Finding the biaxial strain in the (0001) plane at which GaAs (wurtzite) reaches a target in-plane stress

At which biaxial strain in the (0001) plane does the in-plane stress of GaAs (wurtzite) reach -2.35 GPa, within 0.40 GPa? We answer this with PBE calculations in GPAW. The available settings are -3, -1.5, +1.5 and +3 %. Runs at any other setting are not possible.

The first setting is +3 %. It gives 3.88 GPa. With the value too high, and knowing that more stretching needs more tensile stress, we choose -1.5 %. This run gives -2.40 GPa. That is within the tolerance, so the search stops here.